### Tuning the minimum direct gap of Ga2O3 (C2/m) by biaxial strain in the (001) plane

At what biaxial strain in the (001) plane is the minimum direct gap of Ga2O3 (C2/m) equal to 2.77 eV, within 0.03 eV? r2SCAN calculations in VASP give the answer. The search is limited to 0, +1.2, +2.4 and +3.6 %, as runs at other settings are not possible.

First run: 0 %, result 2.96 eV. Starting at the extreme setting left a value that is too high. Every remaining setting lies on one side. The next run uses +2.4 % and gives 2.56 eV. A straight line through the two latest runs points to about +1.1 %. The run at +1.2 %, closest to it, gives 2.77 eV. The result lies within the tolerance, so no further run is needed.

The table gives every run from this text in the order it was made.

| strain (%) | minimum direct gap (eV) |
|---|---|
| 0 | 2.96 |
| 2.4 | 2.56 |
| 1.2 | 2.77 |